The search covers 10 crystals of space group P3m1 that contain selenium. Goal: a longitudinal speed of sound of 2.67 km/s, within 0.07 km/s. Each candidate is run separately with PBE in VASP 6.6.1.

The volume per atom of every candidate is known from earlier calculations and listed below.

```
candidate    volume per atom (Å³)
Zn2Be2SeS3                 18.101
Zn4Te2SeS                  25.651
Cd4Te2SeS                  32.041
Zn4TeSe2S                  24.170
Hg4Te3Se                   35.402
Mg3Zn2CdSe6                26.261
BeCdSeS                    21.423
Hg4Te2SeS                  32.799
ZnCdSeS                    24.780
Cd4TeSeS2                  29.420
```

In earlier results on crystals of space group P3m1 that contain selenium, volumes per atom and longitudinal speeds of sound mostly move in opposite directions: a larger volume per atom, a lower longitudinal speed of sound. That guides the choice. The first candidate is BeCdSeS. Its longitudinal speed of sound comes out as 4.41 km/s. Too high. A crystal with a larger volume per atom comes next: Cd4Te2SeS, at 32.041 Å³. It gives 3.34 km/s. To bring the value down, the next candidate has a larger volume per atom: Hg4Te3Se (35.402 Å³). It returns 2.64 km/s. With this result, the crystal sought is identified.